**Which pressure gives Al2GaN3 (C222) the wanted minimum direct gap**

We search for the pressure that brings the minimum direct gap of Al2GaN3 (C222) to 4.62 eV, allowing 0.01 eV, using HSE06@PBE in GPAW 26.7.0. All crystals entered the calculations in structures previously relaxed with r2SCAN. Runs are possible only at 0, 2.5, 5 and 7.5 GPa, so the answer is limited to these settings.

The search begins at 5 GPa, which gives 4.74 eV.

This is too high, and one run does not show which way to go. A second run at 0 GPa gives 4.61 eV.

At 0 GPa the result, 4.61 eV, is close enough to 4.62 eV. That ends the search after two runs.